The target is an effective electron mass of 0.419 mₑ, within 0.006 mₑ, among 8 crystals that contain magnesium. We evaluate the candidates singly with PBE in FLEUR. Before these calculations, we relax the crystal structures with LDA. Each candidate already has a calculated minimum direct gap, shown in the table.

```
candidate	minimum direct gap (eV)
Mg4ZnO5 (Immm)	3.88
Mg5ZnO6 (P-3m1)	3.79
Mg2ZnO3 (P-3m1)	3.49
KMgSb (P4/nmm)	1.36
Mg2SiGeO6 (R3)	5.17
Li6MgCl8 (Fm-3m)	6.42
Mg4HgO5 (Immm)	1.77
MgHgS2 (R3m)	0.85
```

Earlier results for crystals that contain magnesium show that those with a larger minimum direct gap mostly have a larger effective electron mass. This guides the choice of candidates.

Mg2ZnO3 comes first and gives 0.326 mₑ. The result falls short of the target. We therefore pick Mg2SiGeO6, whose minimum direct gap is larger at 5.17 eV, and obtain 0.422 mₑ. With this result the search finds its crystal and stops after two runs.